Adjusting share of As replaced by P to reach a chosen mean nearest-neighbour distance in GaAlAs2 (P-4m2)

Aim of this series: the share of As replaced by P giving GaAlAs2 (P-4m2) a mean nearest-neighbour distance of 2.387 Å within 0.004 Å, found from runs with SevenNet-l3i5 in SevenNet 0.13.0. The runs were limited to 0, 25, 50, 75 and 100 %. No other settings were possible.

Started at 50 %. Result: 2.404 Å. Since the value was too high and one run gave no direction, the next run was placed at 75 %. Result: 2.387 Å. This result was close enough to the target of 2.387 Å, within the tolerance, and the search was finished.